The task is to find, among 12 crystals that contain lead, one whose maximum zone-centre phonon frequency without LO shift is 466.90 cm⁻¹ to within 20.00 cm⁻¹. Each candidate is calculated in turn with PBEsol in the unnamed plane-wave code.

The table below lists the mean atomic mass of each candidate, which is already known.

```
candidate	structure	mean atomic mass (u)
PbSeO	P2_13	100.72
Ba2TiPbO6	Amm2	62.57
LaScPb	I4/mmm	130.36
SnPbTe2	R-3m	145.28
GePb4C3	P-4m2	117.18
Pb4Bi2O	I4/mmm	180.39
PbF3	Fm-3m	66.05
SnPb3Se4	C2/m	132.02
SiSn2PbO8	Cmmm	50.06
ZrTiPb2O6	Fm-3m	64.95
BaMn2Pb2	I4/mmm	132.32
Si3Ge4Pb	R3m	72.75
```

For crystals that contain lead, earlier results give a useful rule: the mean atomic mass and the maximum zone-centre phonon frequency without LO shift mostly move in opposite directions, so a higher mean atomic mass points to a lower maximum zone-centre phonon frequency without LO shift. We let this guide the search.

Our first calculation is for SnPb3Se4, with a result of 142.97 cm⁻¹. Too low. We therefore choose Si3Ge4Pb, with a lower mean atomic mass of 72.75 u, and obtain 378.35 cm⁻¹. Fitting a straight line through the last two points, we aim for a mean atomic mass of about 50.45 u. That leads us to SiSn2PbO8 (50.06 u), which gives 756.38 cm⁻¹. A straight line through the last two results puts the target at a mean atomic mass of about 67.44 u. Of the candidates left, PbF3 comes nearest, with 66.05 u, and it gives 473.68 cm⁻¹. That is within the tolerance, so this crystal is the one we wanted.